The band gap of GeSb2Te3Se (single layer) depends on the biaxial strain in its plane. We look for the biaxial strain in its plane at which it equals 0.47 eV, within 0.01 eV. All runs use RPBE in VASP 6.6.1. Before these calculations, all structures had been relaxed with PBEsol. The calculations are limited to the settings -2.4, -1.2, 0 and +1.2 %.

Start with a run at 0 %. This gives 0.29 eV. The value falls short of the target. We do not yet know the direction of change, so a second run is made at -2.4 %. The result is 0.46 eV. This is within the tolerance. The search ends here.